To find which of 12 crystals of the Cu3Au type that contain iridium has a longitudinal speed of sound of 6.18 km/s within 0.04 km/s, I calculated the candidates one by one using Quantum ESPRESSO at the PBEsol level. The following table gives the known mean atomic mass for every candidate.

| candidate | mean atomic mass (u) |
|---|---|
| AgIr3 | 171 |
| RhIr3 | 170 |
| Rh3Ir | 125 |
| CuIr3 | 160 |
| ZrIr3 | 167 |
| Pt3Ir | 194 |
| TaIr3 | 189 |
| HfIr3 | 189 |
| NiIr3 | 159 |
| VIr3 | 157 |
| TiIr3 | 156 |
| NbIr3 | 167 |

Earlier results for crystals of the Cu3Au type that contain iridium show that those with a higher mean atomic mass mostly have a lower longitudinal speed of sound, and I used this to guide the choice. A first calculation for CuIr3 gave 5.03 km/s. As the result was below the target, the next candidate needed a lower mean atomic mass. Rh3Ir, with 125 u, gave 6.16 km/s. That places the crystal within the tolerance, and the search among the candidates ended there.